Locating the biaxial strain in the (110) plane at which CdTe (zinc blende) attains a required density

The aim here is to find the biaxial strain in the (110) plane for which CdTe (zinc blende) has a density of 5.884 g/cm³, to within 0.006 g/cm³. Calculations were carried out with VASP at the PBEsol level. Runs are available at -1, -0.5, 0, +0.5 and +1 % and at no other settings.

We began at +1 %, which yields 5.761 g/cm³. The value obtained so far is too low. Since stretching a crystal usually lowers its density, the next run was made at 0 %, which gives 5.823 g/cm³.

A linear estimate based on the last two points places the target near -0.98 %. We therefore ran at -1 %, the closest setting available, and obtained 5.885 g/cm³. This lies within the tolerance, and the search ends here.